Adjusting biaxial strain in its plane to reach a set mean nearest-neighbour distance for MgZnAsCl (single layer)

Question: at which biaxial strain in its plane does the mean nearest-neighbour distance of MgZnAsCl (single layer) reach 2.498 Å, within 0.001 Å? Answered by calculations with PBE in VASP 6.6.1. Settings that can be run are limited to -0.5, 0, +0.5 and +1 %.

Run 1, at +0.5 %, gives 2.513 Å. With the value too high, 0 % is taken next, since stretching a crystal usually moves its atoms apart. Obtained: 2.506 Å. A straight line through the last two runs reaches the target at about -0.57 %. Nearest available setting -0.5 %: 2.498 Å. That meets the target: at -0.5 %, 2.498 Å, after three runs.

Each of the runs above appears in the following table, earliest first.

```
strain (%)  mean nearest-neighbour distance (Å)
0.5                                       2.513
0                                         2.506
-0.5                                      2.498
```